We seek the biaxial strain in the (110) plane that brings the density of Ti2CO2 (I-4m2) to 3.619 g/cm³, within 0.010 g/cm³, using PBE+D3(BJ) calculations in VASP 6.6.1. Restriction: the setting is limited to -2.4, -1.2, 0, +1.2 and +2.4 %.

First run, at 0 %: 3.697 g/cm³. Result so far: too high. Known relation: stretching a crystal usually lowers its density. Next setting accordingly: +1.2 %. Value: 3.647 g/cm³. By a straight line through the last two points, the target lies at about +1.9 %. Next run at +2.4 %, the nearest possible setting, gives 3.599 g/cm³. The target 3.619 g/cm³ falls between the results for +1.2 % and +2.4 %, which are adjacent settings. Both miss the tolerance. Closest: +2.4 %, at 3.599 g/cm³. A straight line between the two results crosses the target near +1.9 %.

The runs, in order of execution:

```
strain (%),density (g/cm³)
0,3.697
1.2,3.647
2.4,3.599
```